Among 11 crystals of space group P4/mmm, we are looking for a density of 12.55 g/cm³, within 0.40 g/cm³, calculating one candidate after another with PBEsol in VASP 6.6.1.

Each candidate's mean atomic mass is known in advance, and the list is below.

```
candidate,mean atomic mass (u)
BaSrV2O6,42
ZnAl7,32
TaRhW2,163
PdRh,105
NbMoC2,53
KNaCl2,33
AlPbS2F,63
LaMnAu2,147
CoNi6Cu,59
LiCo4Bi2P,86
BaSrTe2,120
```

We lean on earlier results for crystals of space group P4/mmm, in which a higher mean atomic mass mostly goes together with a higher density. The first candidate is ZnAl7, and it gives 3.30 g/cm³. The value is too low, so we went for BaSrTe2, which has a higher mean atomic mass of 120 u. It gives 5.08 g/cm³. Too low. Going to a higher mean atomic mass, we tried TaRhW2 (163 u) and got 17.18 g/cm³. A straight line through the last two results puts the target at a mean atomic mass of about 147 u. Of the candidates left, LaMnAu2 comes closest, with 147 u, and it gives 12.19 g/cm³. With that, we have found the crystal we wanted, and no further candidates need checking.